Which biaxial strain in the (0001) plane gives FeCo (WC type) a volume per atom of 11.31 Å³, within 0.01 Å³? We find out by calculation with PBE in CP2K 2026.2. Runs are available only at -1.5, -1, -0.5 and 0 %.

The starting point is 0 %. There the value is 11.45 Å³.

So far the value is too high. We know that stretching a crystal usually gives it more volume. The search therefore moves to −0.5 %. The result is 11.38 Å³.

A straight line through the last two runs reaches the target at about −1.00 %. The nearest available setting is −1 %. It gives 11.31 Å³.

This falls within the tolerance. No further runs are needed.

For reference, the next table gathers all of these runs in the order in which they were done.

| strain (%) | volume per atom (Å³) |
|---|---|
| 0 | 11.45 |
| −0.5 | 11.38 |
| −1 | 11.31 |